The question is which of 9 crystals of space group P-6m2 reaches a minimum direct gap of 1.612 eV, to within 0.050 eV. Each candidate is calculated in turn using r2SCAN+D3(BJ) in GPAW. The calculations used crystal structures that had been relaxed beforehand with r2SCAN. The following table gives the known mean atomic mass of each candidate.

| candidate | mean atomic mass (u) |
|---|---|
| BaAs | 106 |
| KCdHCO3 | 30 |
| CdAgHCO3 | 40 |
| RbCdHCO3 | 37 |
| CsCdHCO3 | 44 |
| BaP | 84 |
| Ag2SnPbO4 | 76 |
| SiSn | 73 |
| BaSb | 130 |

The next candidate was chosen using a trend from earlier results for crystals of space group P-6m2: a higher mean atomic mass mostly goes with a smaller minimum direct gap. The first calculation, for BaP, gives 0.779 eV. Too low, so a crystal with a lower mean atomic mass is tried: CsCdHCO3, at 44 u, which gives 1.210 eV. Since the value is too low, the next candidate is KCdHCO3, with a lower mean atomic mass of 30 u. Its result is 1.991 eV. From a straight line through the last two results, the target should lie at a mean atomic mass of about 37 u. RbCdHCO3, at 37 u, is the nearest of those left and gives 1.600 eV. This is within the tolerance, and the search ended after four runs with this crystal.